## Films that contain magnesium with a prescribed surface energy

Task: find, among 12 films that contain magnesium, a crystal whose surface energy is 0.40 J/m² (tolerance 0.07 J/m²). Method: r2SCAN, program: VASP, one candidate per run.

The table gives the mean nearest-neighbour distance of the candidates, taken from earlier calculations.

| candidate | crystal structure | film | mean nearest-neighbour distance (Å) |
|---|---|---|---|
| MgZn2Se3(11-20) | P3m1 | 4.1 Å | 2.3885 |
| MgCdTe2(11-20) | P3m1 | 9.2 Å | 2.7599 |
| MgZnO2(10-10) | R-3m | 4.3 Å | 1.8918 |
| MgSc2Ga2(100) | P4/mbm | 7.2 Å | 2.7655 |
| MgAlB4(100) | Immm | 7.6 Å | 1.9159 |
| MgTe2(110) | Pa-3 | 12.4 Å | 2.8095 |
| LiMgPdSn(110) | F-43m | 4.5 Å | 2.6850 |
| MgIr2Si(110) | Heusler | 8.4 Å | 2.5269 |
| MgTe(10-10) | NiAs type | 10.9 Å | 2.9261 |
| MgGeN2(11-20) | R3m | 6.4 Å | 1.8432 |
| MgZn4S5(11-20) | R3m | 5.8 Å | 2.2849 |
| MgScGaO4(11-20) | R3m | 6.6 Å | 1.9272 |

Earlier results for films that contain magnesium show that those with a larger mean nearest-neighbour distance mostly have a lower surface energy. This guides the choice of the next candidate.

We start with MgScGaO4(11-20). The result is 1.36 J/m². Too high, so a larger mean nearest-neighbour distance is chosen: MgZn2Se3(11-20), at 2.3885 Å. Result: 0.37 J/m². The tolerance is met, and the search ends with this crystal.